We look for the strain along [100] under uniaxial stress at which WSnO5 (Pmn2_1) has a band gap of 1.080 eV. A result within 0.010 eV of this counts as a match. All runs use PBE in Quantum ESPRESSO. Before we look for an answer, keep in mind that calculations can only be run at a fixed set of settings, namely -3, -1.5, 0, +1.5 and +3 %.

The search starts at 0 %, where the result is 0.941 eV. This is too low. From one run alone we cannot tell which way to move, so a second run is made at -3 %. It gives 1.081 eV. This is within the tolerance, so we stop. In total the search needed two runs.